The search covers 14 crystals that contain iridium and seeks a density of 7.5 g/cm³, within 0.4 g/cm³, using MACE-MPA-0 in MACE for one candidate after another. Each candidate comes with a known mean atomic mass, given below.

```
candidate,mean atomic mass (u)
Pt3IrSi3Ge (Pm),117
TiNbIr2O8 (Imm2),54
NbIr2RuO8 (Imm2),59
Fe3Ir3AsP2 (Pm),98
IrRu (R-3m),147
Al3Ir2 (P-3m1),93
Pt3Ir (P4/mmm),194
Ni2CuIr (I4/mmm),93
Ni3IrSi8 (P4/mmm),49
NiIr2Si6 (Immm),68
AlIr (R-3m),110
AlIr (CsCl type),110
Ni3Pd2Ir3Si8 (Cm),74
TiIr2W (P4/mmm),154
```

Among crystals that contain iridium, a higher mean atomic mass mostly goes with a higher density, according to earlier results. The search uses this to choose candidates.

Starting with Pt3IrSi3Ge, the search obtains 12.6 g/cm³.

The value is too high, so NiIr2Si6, with a lower mean atomic mass of 68 u, comes next and gives 7.6 g/cm³.

This crystal meets the target of 7.5 g/cm³, so no further candidate follows.